Searching among crystals that contain mercury for a given mean nearest-neighbour distance

The question is which of 12 crystals that contain mercury has a mean nearest-neighbour distance of 1.6061 Å to within 0.0100 Å. The mean nearest-neighbour distance is obtained candidate by candidate from LDA calculations in CP2K. For each candidate, the mean atomic mass is known in advance, as the following table shows.

\begin{tabular}{lrr}
\hline
candidate & structure & mean atomic mass (u) \\
\hline
Al3Hg5 & C2 & 135.49 \\
Hg4Se3S & Cm & 133.92 \\
Hg5Se2S3 & I-4m2 & 125.71 \\
Cu2HgSiTe4 & Aem2 & 108.27 \\
Mn5HgTe4Se2 & P3m1 & 95.30 \\
ZnHgSe2 & P3m1 & 105.98 \\
Hg2SeS & P3m1 & 128.05 \\
KHgSb & P6\_3/mmc & 120.48 \\
HgO & rock salt & 108.29 \\
HgSO4 & Pmn2\_1 & 49.44 \\
HgS & P6\_3mc & 116.33 \\
Hg4TeSeS2 & Pmm2 & 134.13 \\
\hline
\end{tabular}

Earlier results for crystals that contain mercury show that those with a higher mean atomic mass mostly have a larger mean nearest-neighbour distance, and we use this to guide the choice of the next candidate.

1. For the first candidate, ZnHgSe2, the calculation gives 2.4793 Å.
2. The value is too high. A lower mean atomic mass should help, so we take HgSO4, whose mean atomic mass is 49.44 u, and obtain 1.6120 Å.

We have therefore found the crystal in question and can stop here.